Target: an in-plane stress of −1.4 GPa for Ge2PbC (R3m), within 0.2 GPa. Calculations with PBEsol in VASP search over biaxial strain in the (11-20) plane. Runs can be made at -1.6, -0.8, +0.8 and +1.6 % and at no other settings.

The first run, at +1.6 %, gives 2.3 GPa.

Because more stretching needs more tensile stress, a value that is too high points to +0.8 %. That setting gives 1.2 GPa.

A straight line through the last two runs reaches the target at about −1.09 %. The nearest available setting, −0.8 %, gives −1.3 GPa.

The result lies within tolerance, and the search is complete after three runs.